The biaxial strain in the (0001) plane is varied until the mean nearest-neighbour distance of Ti5V2C2N5 (R3m), calculated with PET-OMAD-S in UPET, lies within 0.003 Å of 2.069 Å. The choice is limited to -3, -1.5, 0, +1.5 and +3 %, since runs are possible only there.

The first run, at -3 %, gives 2.057 Å. The value so far is too low. Since stretching a crystal usually moves its atoms apart, the next setting is -1.5 %, which gives 2.069 Å. The search therefore ends, since the result is within the tolerance.